Dependence of the band gap of TlPt2S3 (P-3m1) on biaxial strain in the (0001) plane

The biaxial strain in the (0001) plane is sought at which TlPt2S3 (P-3m1) has a band gap of 0.98 eV, with a tolerance of 0.01 eV. Calculations with PBE in VASP decide the question. Calculations are available only at the following settings: -1.5, -0.75, 0, +0.75 and +1.5 %.

The search begins at −1.5 %, where the value obtained is 1.10 eV.

With −0.75 %, the next run gives 1.06 eV. This setting was chosen because the first run, made at the outermost available setting, gave a value above the target, which leaves settings on one side only.

The linear estimate based on the last two runs is +0.75 %. At +0.75 %, the nearest setting available, the result is 0.98 eV.

The result lies within the tolerance, so the search ends here.

A complete record of the runs, in the order carried out, is given below.

```
strain (%)  band gap (eV)
−1.5                 1.10
−0.75                1.06
0.75                 0.98
```